Using PBEsol in Quantum ESPRESSO, we determine at which thickness of a film with (11-20) faces the minimum direct gap of ZnTe (wurtzite) comes to 2.123 eV, within 0.020 eV. Keep in mind that runs exist only for 6.4, 8.6, 10.7 and 12.8 Å, so the answer must be one of these settings.

A first calculation at 12.8 Å yields 1.842 eV. Run one used an extreme setting and fell short of the target. With only one direction left to try, 10.7 Å came next and gave 1.963 eV. Since the last step helped but fell short, we move further, to 6.4 Å, where the value is 2.266 eV. The runs at 6.4 Å and 10.7 Å lie on either side of the target. At 8.6 Å, between them, the value is 2.130 eV. That result is close enough to the target of 2.123 eV, and no further runs are needed.